**Matching a wanted band gap within crystals of space group Pm**

We search 11 crystals of space group Pm for a band gap of 2.625 eV, allowing 0.090 eV. The band gap of each candidate is computed separately with PBE+D3(BJ) in SIESTA 5.4.2. Before these calculations, all structures were relaxed with a different method, PBEsol. The following table gives the known mean atomic mass for all candidates.

```
candidate,mean atomic mass (u)
Al4GaIn5P10,53
Cs2Ag4IBrCl4,87
Ge2SiN4,33
Al4Sb2AsP,57
Ga3AlN4,37
Al2GaInO6,33
Al2Ga2InP5,46
SiGe4SnN8,39
AlGaBN3,25
GaIn7Sb2As6,98
MgCd2HgTe4,120
```

Among crystals of space group Pm, a higher mean atomic mass has mostly gone with a smaller band gap in earlier results, and the search uses this as a guide. The first result, for Al4Sb2AsP, is 0.503 eV. To raise the value, the next candidate has a lower mean atomic mass. This is AlGaBN3 at 25 u, giving 2.669 eV. With this, the crystal that was looked for is found.